Our goal: tune the share of Zn replaced by Cu until the density of Mg2Zn3CdO6 (Cm) comes to 4.814 g/cm³, to within 0.004 g/cm³. Each run is a PBE calculation done in VASP. The list of possible settings is short: 0, 33.3, 66.7 and 100 %. Nothing outside that list can be run.

A first run at 66.7 % gives 4.870 g/cm³.
The value is above the target, and one point doesn't show us the direction. A second run at 100 % gives 4.912 g/cm³.
If we draw a straight line through the last two points, it hits the target near 22 %. So we run at 33.3 %, the closest available setting, and get 4.825 g/cm³.
Closer, but not there yet. Going further, to 0 %, gives 4.815 g/cm³.
That falls within the tolerance, so we are done.